The search covers 10 crystals of three elements. Its aim is an effective electron mass of 0.5 mₑ, within 0.1 mₑ. Each step is one calculation with r2SCAN in the unnamed plane-wave code. The minimum direct gap of every candidate is known from earlier calculations. It is listed below.

```
candidate     structure  minimum direct gap (eV)
Sr2MgS3           P-3m1                    3.652
Cs2TeCl6          Fm-3m                    3.074
GaI3O9             P6_3                    4.010
GaInS3         P6_3/mmc                    0.339
Al7Sb6As            R3m                    0.819
Sr2In2O5           Ima2                    1.465
ZnHgSe2          Pmn2_1                    0.339
VFeP       half-Heusler                    1.258
YAlN2              P3m1                    3.036
Th2SN2           I4/mmm                    2.370
```

Among crystals of three elements, a larger minimum direct gap mostly goes with a larger effective electron mass. This rule comes from earlier results. It is used to pick the next candidate. First, Sr2In2O5 is calculated. It gives 0.3 mₑ. The value is too low. The search moves to a larger minimum direct gap. For YAlN2, with 3.036 eV, the result is 0.3 mₑ. The target is higher. Hence GaI3O9 is tried, whose minimum direct gap is larger at 4.010 eV. Its value is 0.8 mₑ. The linear estimate from the last two results is a minimum direct gap of roughly 3.426 eV. Sr2MgS3, with 3.652 eV, is the closest of those left, and its result is 0.4 mₑ. This crystal is the one that was looked for.